## Formation energy across crystals that contain titanium and the search for a target value

Which of these 12 crystals that contain titanium has a formation energy of -0.721 eV/atom, within 0.100 eV/atom? To find out, I calculate the formation energy for one candidate at a time with PBEsol in GPAW. We already have the volume per atom of each candidate from earlier calculations. I have listed them here:

| candidate | volume per atom (Å³) |
|---|---|
| Ti3Co3Si2Ge (P-62m) | 12.879 |
| TiTaAlW (P4mm) | 16.166 |
| TiNb3Al12 (Im-3m) | 15.588 |
| TiTaGe2 (Cmmm) | 16.040 |
| TiTaSi2 (R-3m) | 16.312 |
| ScTiPt2 (Amm2) | 16.736 |
| SrZrTiPbO6 (Pmm2) | 13.304 |
| Sr2ZrTiO6 (P4/mbm) | 12.706 |
| TiWSi2Ge2 (C2) | 14.412 |
| ZrHfTi2Si6Ge2 (C2) | 15.387 |
| Ti3CN2 (Cmcm) | 9.521 |
| MgTiO3 (Imma) | 10.136 |

The choice was guided by earlier results for crystals that contain titanium, where those with a larger volume per atom mostly had a higher formation energy.

1. The first calculation, for TiWSi2Ge2, gave -0.357 eV/atom.
2. The value is too high, so the next choice was Ti3Co3Si2Ge, whose volume per atom is smaller at 12.879 Å³. It came out at -0.782 eV/atom.

Since that is close enough to -0.721 eV/atom, this crystal is the one the search was meant to find, and the search ends after two runs.